For ZrHf3O8 (P-42m), the biaxial strain in the (001) plane was varied to bring the volume per atom to 10.67 Å³, within 0.03 Å³. Each run was a PBEsol calculation in VASP 6.6.1. Because runs were possible at -3.6, -2.4, -1.2 and 0 % only, the search was restricted to this set of settings.

I started at 0 %, which gave 10.87 Å³. At this point the value was too high. From physics, stretching a crystal usually gives it more volume. Following this, -1.2 % was run next and gave 10.67 Å³. Since this lay within the tolerance, no further runs were needed, and two runs had been made in total.